This section finds the biaxial strain in the (0001) plane that gives SiC (P3m1) a mean nearest-neighbour distance of 1.793 Å. The tolerance is 0.001 Å. PBE calculations in VASP are used. The choice of setting is limited to -1.5, -0.75, 0, +0.75 and +1.5 %.

We start at 0 %. The result is 1.807 Å. The last result is too high, and stretching a crystal usually moves its atoms apart. The next setting is -0.75 %. It yields 1.801 Å. Drawing a straight line through the last two results gives about -1.75 %. At -1.5 %, the nearest setting, the result is 1.793 Å. This lies within the tolerance. The search stops here, after three runs.